The biaxial strain in the (0001) plane required for a given strain normal to the plane of NiSe (NiAs type)

This entry determines the biaxial strain in the (0001) plane at which NiSe (NiAs type) attains a strain normal to the plane of 1.125 %, within a tolerance of 0.200 %. The calculations use PET-OMat-S and were run in UPET. Calculations can be performed only at the following settings: -2, -1, +1 and +2 %.

The initial run is made at +2 %. It gives −1.957 %. The value obtained so far is too low. Since a crystal that is stretched in a plane usually gets thinner across it, the next run is made at −1 %, which gives 1.101 %. The result is thus close enough to the target, and the search is complete after two runs.